At which biaxial strain in the (0001) plane does the density of WMoSe2S2 (P3m1) come to 7.459 g/cm³, within 0.020 g/cm³? Calculations with GFN1-xTB in tblite 0.8.0 answer the question. For this question, the data set offers runs at 0, +1, +2 and +3 % and nowhere else.

The search begins at 0 %, which gives 7.585 g/cm³. So far the result is too high. Because stretching a crystal usually lowers its density, the next run uses +2 % and obtains 7.335 g/cm³. A straight line through the two latest runs hits the target at roughly +1.0 %. At +1 %, the nearest available setting, the result is 7.458 g/cm³. With this result inside the tolerance, the search is complete.